**Search among crystals that contain fluorine for a set band gap**

Among 11 crystals that contain fluorine, we look for a band gap of 1.012 eV within 0.100 eV, calculating one candidate after another with LDA in GPAW. The crystal structures had been relaxed with rev-vdW-DF2 before these calculations. The known mean atomic mass of all candidates is listed in the following table.

```
candidate  structure  mean atomic mass (u)
BeCdH2F2        Cmmm                 26.91
AuBiNF          P3m1                109.74
GeF2            Pnma                 36.88
SnPbSbF         Amm2                116.67
ZnPb2F6         Immm                 65.97
SrSnF4        P4/nmm                 47.05
WPF            P-6m2                 77.94
CuBiNF          P3m1                 76.38
Pb2AsF          Pmmn                127.08
SiSnS2F2      Pmn2_1                 41.49
AgBiNF          P3m1                 87.46
```

For crystals that contain fluorine, earlier results link a higher mean atomic mass to a smaller band gap in most cases. Candidates are picked with this in mind.

The calculation for SnPbSbF, the first candidate, yields a band gap of 0.000 eV.

The result falls short of the target. We move to a lower mean atomic mass and take AgBiNF (87.46 u), which yields 1.049 eV.

The result is close enough to 1.012 eV, and this crystal completes the search.